Among 10 point defects in crystals that contain scandium, the task is to identify a crystal whose maximum gap near the Fermi level equals 3.77 eV within 0.10 eV. Each candidate in turn is calculated with PBE in CP2K 2026.2. Earlier calculations give the change in volume per atom for each candidate, as shown in the following table.

| candidate | crystal structure | defect | change in volume (%) |
|---|---|---|---|
| Sc5AlN6 | P2/m | 20% Mg | -0.7 |
| ScPO4 | I4_1/amd | As-doped, cell of 36 atoms | 1.9 |
| Sc3Al2N5 | R-3m | 11.1% Hf | 0.1 |
| KScO2 | R-3m | 25% Hf | 0.4 |
| ScAlCu2O4 | P2/m | 25% Cd | 3.9 |
| LuSc2F9 | Cmmm | Bi-doped, cell of 24 atoms | 6.7 |
| Sc3InN4 | Pmmm | Ga-doped, cell of 32 atoms | -1.7 |
| ScZnInO4 | R3m | Ge-doped, cell of 28 atoms | -1.1 |
| ScAlGa2N4 | P-42m | Ge-doped, cell of 32 atoms | 1.5 |
| LuY2ScO6 | P3m1 | Cl-doped, cell of 30 atoms | 12.5 |

The choice was guided by a trend seen in earlier results for point defects in crystals that contain scandium, namely that a larger change in volume per atom mostly comes with a larger maximum gap near the Fermi level. For ScAlCu2O4 with 25% Cd, the first candidate, the maximum gap near the Fermi level is 1.16 eV. Since the result lies below the target, the next candidate should have a larger change in volume per atom. This is Cl-doped LuY2ScO6, with 12.5 %, and its calculation gives 3.75 eV. This crystal is therefore the one that was sought, found after two runs.